# Selection among crystals of four elements by transverse speed of sound

Among 16 crystals of four elements, we seek a crystal whose transverse speed of sound equals 2.699 km/s to within 0.100 km/s. Candidates are calculated one after the other with r2SCAN, using the unnamed plane-wave code.

Values of the mean nearest-neighbour distance are available for every candidate from prior calculations. They are given in the table.

| candidate | mean nearest-neighbour distance (Å) |
|---|---|
| ScAl2InO6 (R3) | 1.920 |
| Ca2SiGeO6 (Fm-3m) | 1.950 |
| WMoSiGe3 (Amm2) | 2.639 |
| Lu6AlGaO12 (R-3) | 2.032 |
| Ca2LiReO6 (Fm-3m) | 2.041 |
| Ga4SbAsP2 (Pm) | 2.408 |
| In2Au2SeS3 (C2) | 2.400 |
| Ta2NbVC2 (P3m1) | 2.143 |
| Hf2NbCN2 (P-3m1) | 2.259 |
| TiNbRhMo (F-43m) | 2.730 |
| CaCdGeP2 (P6_3mc) | 2.588 |
| MgCd3Se2S2 (Cmm2) | 2.527 |
| LaSc2AlO6 (R3) | 2.015 |
| ZrHf2TaN4 (I-4m2) | 2.239 |
| Y2Sc5InN8 (P4/mmm) | 2.287 |
| Sc4Pd3PtSb4 (P-43m) | 2.741 |

For crystals of four elements, previous calculations indicate that the transverse speed of sound is mostly lower where the mean nearest-neighbour distance is larger. The candidates are selected on this basis.

The first candidate is WMoSiGe3, whose transverse speed of sound comes out as 4.077 km/s. Since the value is too high, the search moves to a larger mean nearest-neighbour distance and takes Sc4Pd3PtSb4 (2.741 Å), which yields 2.626 km/s. Since this crystal matches the target of 2.699 km/s, the search concludes with it.